The question here is which share of Si replaced by Sn sets the bulk modulus of Si3Ge3N8 (R-3m) to 270 GPa, within 3 GPa, and we answer it with PET-OMAD-S calculations in UPET 0.3.1. The available settings are 0, 33.3, 66.7 and 100 %, and no others.

At 100 %, the first run yields 201 GPa. A first result below the target at the outermost setting leaves only one direction open. The search therefore turns to 33.3 % and finds 240 GPa. Continuing in the same direction, we calculate at 0 % and get 268 GPa. This is close enough to the target of 270 GPa, which ends the search after three runs.